For FeCO3 (R-3c), the biaxial strain in the (0001) plane is adjusted until the strain normal to the plane comes to -1.054 %, within 0.200 %. The strain normal to the plane is calculated with PBEsol in Quantum ESPRESSO 7.5. Runs are available only at -1.6, -0.8, +0.8 and +1.6 %.

At +1.6 %, the first run gives -1.939 %. The last result was too low. The next setting was chosen on the side indicated by a known effect. That effect is that a crystal that is stretched in a plane usually gets thinner across it. With +0.8 %, the value is -0.986 %. The search finished after two runs. The last result is within the tolerance. By interpolation, the setting for exactly -1.054 % is about +0.857 %.